# Which of the crystals that contain molybdenum has the formation energy we want?

Calculations with rev-vdW-DF2 in VASP are made one candidate at a time, to find which of 11 crystals that contain molybdenum has a formation energy of −0.643 eV/atom, within 0.030 eV/atom.

Known values of mean atomic mass for all candidates are collected below.

| candidate | structure | mean atomic mass (u) |
|---|---|---|
| Mo4Te3SeS4 | P3m1 | 81.15 |
| W2Mo2Te5Se3 | P3m1 | 119.54 |
| MoSe2 | Pa-3 | 84.63 |
| WMo3Te4Se3S | Pm | 104.26 |
| ReMoSe4 | P-6m2 | 99.67 |
| Mo2Sn3S10 | C2/m | 57.91 |
| ReMoSn2Se8 | P3m1 | 95.95 |
| TaNb2MoSe8 | Pmm2 | 91.21 |
| TiMoSe4 | P-3m1 | 76.62 |
| TaWMo2S8 | P3m1 | 67.76 |
| HfMoSnSe6 | P3m1 | 96.33 |

Earlier results for crystals that contain molybdenum show that those with a higher mean atomic mass mostly have a higher formation energy as well, which helps guide the choice.

1. First up is TiMoSe4, with a result of −0.787 eV/atom.
2. To bring the value up, a crystal with a higher mean atomic mass is chosen: MoSe2, at 84.63 u. It gives −0.152 eV/atom.
3. A straight line through the last two results puts the target at a mean atomic mass of about 78.44 u. Of the candidates left, Mo4Te3SeS4 comes nearest (81.15 u), and it gives −0.642 eV/atom.

This crystal fits, and the search ends here.